We search 15 crystals of three elements for an effective electron mass of 0.32 mₑ, within 0.02 mₑ. Candidates are calculated one by one with r2SCAN in VASP 6.6.1. We already know the minimum direct gaps from earlier calculations. They are:

| candidate | minimum direct gap (eV) |
|---|---|
| RbAgO (I4/mmm) | 1.842 |
| PbZrO3 (I4/m) | 2.760 |
| Pb3Te2S (I4/mmm) | 0.577 |
| K4ZnP2 (C222_1) | 1.595 |
| Zr3SiO8 (P4/mmm) | 1.221 |
| TiCdN2 (I-42d) | 2.890 |
| K3SiBr7 (P4/mbm) | 2.307 |
| Al5BN6 (R3) | 5.128 |
| Cd2SeS (P-4m2) | 1.215 |
| Ca3ZnO4 (Cmmm) | 3.624 |
| In4Te5O (Cm) | 1.044 |
| SrBiO3 (P2_1/c) | 1.387 |
| ScInN2 (I4_1/amd) | 2.147 |
| MnGeO3 (R-3) | 2.098 |
| Al2Si2O7 (Fd-3m) | 5.161 |

For crystals of three elements, earlier results show that a larger minimum direct gap mostly goes with a larger effective electron mass. This guides the choice.

We start with Cd2SeS, which gives 0.12 mₑ. The result falls short of the target, so a larger minimum direct gap is needed. K3SiBr7 has 2.307 eV and gives 0.94 mₑ. A straight line through the last two results puts the target at a minimum direct gap of about 1.481 eV. The closest remaining candidate is SrBiO3, at 1.387 eV. It gives 0.37 mₑ. The last two results, joined by a straight line, point to a minimum direct gap of about 1.306 eV. Nearest among the remaining crystals is Zr3SiO8, with 1.221 eV. Its result is 0.34 mₑ. So this crystal is the one. The search took four runs.